This problem asks for the strain along [100] under uniaxial stress that brings the mean nearest-neighbour distance of Zn3Pb2P2O2 (I4/mmm) to 2.327 Å, within 0.002 Å. Each run is a PBE+D3(BJ) calculation in CP2K. Calculations can be carried out only at the following settings: -3.6, -2.4, -1.2 and 0 %.

Starting at −2.4 %, the calculation gives 2.341 Å. With the value too high, the choice of the next setting follows from physics: stretching a crystal usually moves its atoms apart. The run at −3.6 % gives 2.327 Å. The target is thus met within the tolerance, and the search concludes after two runs.